The task is to identify, among 10 crystals that contain aluminium, one with a mean nearest-neighbour distance of 2.523 Å within 0.020 Å. Calculations with PET-MAD-S 1.6+D3(BJ) in UPET 0.3.1 are carried out for one candidate at a time.

Each candidate's mean atomic mass, known beforehand, is given in the following table.

| candidate | structure | mean atomic mass (u) |
|---|---|---|
| Al2AsPSe4S4 | P-4 | 50.33 |
| Y3Al5N8 | Cmm2 | 32.11 |
| YAlGaN3 | P3m1 | 37.94 |
| AlB3N4 | Amm2 | 14.43 |
| AlGaO3 | C2/m | 28.94 |
| Al2Ga2As3P | Amm2 | 56.14 |
| Al2PN | P-6m2 | 24.74 |
| BaAlGeH | P3m1 | 59.49 |
| ScAlN2 | P4/mmm | 24.99 |
| Al3Sb2As | Imm2 | 66.56 |

Within crystals that contain aluminium, earlier results suggest that the mean nearest-neighbour distance is mostly larger where the mean atomic mass is higher. The candidates are chosen with this in mind. The first candidate is Al2AsPSe4S4, whose mean nearest-neighbour distance comes out as 2.202 Å. As the value is too low, the search moved to a higher mean atomic mass, taking BaAlGeH (59.49 u). The outcome was 2.142 Å. For BaAlGeH, the rule of thumb did not hold: the result moved away from the target. Evidently more than the mean atomic mass is involved, and the search proceeds. Because the result is too low, a candidate with a higher mean atomic mass followed, namely Al3Sb2As with 66.56 u. The calculated value is 2.530 Å. This identifies the crystal sought, and no further candidates need to be examined.